Here the aim is to adjust the biaxial strain in the (100) plane until the mean nearest-neighbour distance of BiI (C2/m) comes within 0.0008 Å of 3.0925 Å. Each run is a calculation with r2SCAN+D3(BJ) in VASP. Only the settings 0, +1.2, +2.4 and +3.6 % are available for the calculations.

We begin at 0 % and obtain 3.0814 Å.

The value so far is too low. We know that stretching a crystal usually moves its atoms apart, so the next setting to try is +2.4 %. It gives 3.0929 Å.

This lies within the tolerance, and we stop the search at this point.

Interpolating between the calculated points, we expect exactly 3.0925 Å at about +2.32 %.